Pressure required for a chosen maximum zone-centre phonon frequency without LO shift in GaInP2 (R3m)

We looked for the pressure that brings the maximum zone-centre phonon frequency without LO shift of GaInP2 (R3m) to 350.72 cm⁻¹ (tolerance 0.50 cm⁻¹), calculating with GFN1-xTB in tblite. We can carry out calculations at 0, 0.5, 1 and 1.5 GPa, and at no other settings.

At 0 GPa the result is 343.93 cm⁻¹.

Starting from an extreme setting gave a value below the target. That leaves only the settings on one side, and 1 GPa comes next, at 350.77 cm⁻¹. Close enough to 350.72 cm⁻¹, so the search is complete.